The aim is to find the biaxial strain in the (100) plane at which the density of NbAlO4 (Pnc2) reaches 5.212 g/cm³, within 0.008 g/cm³, using PBEsol calculations in the unnamed code. We can run the calculations at -2.25, -1.5, -0.75 and 0 %, and at no other settings.

The search begins at 0 %, which gives 5.056 g/cm³.

So far the result is too low. It is known that stretching a crystal usually lowers its density. Following this, the search moves to -1.5 % and obtains 5.160 g/cm³.

The linear estimate through the last two points is about -2.25 %. At -2.25 %, the nearest setting available, the result is 5.213 g/cm³.

That is close enough to 5.212 g/cm³, and the search stops after three runs.